Volume per atom of Sc5C3N (P6_3mc) as a function of pressure

This section describes a search for the pressure that brings the volume per atom of Sc5C3N (P6_3mc) to 15.05 Å³, within a tolerance of 0.03 Å³. All runs used PBEsol in VASP. The setting can take only the values 0, 1.5, 3 and 6 GPa, and no other values were available for the calculations.

The search begins at 0 GPa, with a result of 15.24 Å³. At this point the value is too high. It is known that pressure lowers the volume per atom. Following this, we chose 1.5 GPa, which gives 15.06 Å³. This value is close enough to the target of 15.05 Å³, and no further runs are needed.